Target: a pressure of -2.6 GPa within 0.2 GPa for Cu2ZnSnS4 (I-4). Variable: isotropic strain. Calculations: PBE, the unnamed code. Given: calculations can be carried out at +0.75, +1.5, +2.25 and +3 % and at no intermediate or further setting.

First run, at +0.75 %: -1.4 GPa. Result so far: too high. Known relation: compressing the lattice raises the pressure. Next setting accordingly: +2.25 %. Value: -3.9 GPa. Estimate (straight line, last two runs): +1.47 %. Available setting closest to it: +1.5 %, with -2.7 GPa. The result lies within the tolerance around the target -2.6 GPa. The search stops after three runs.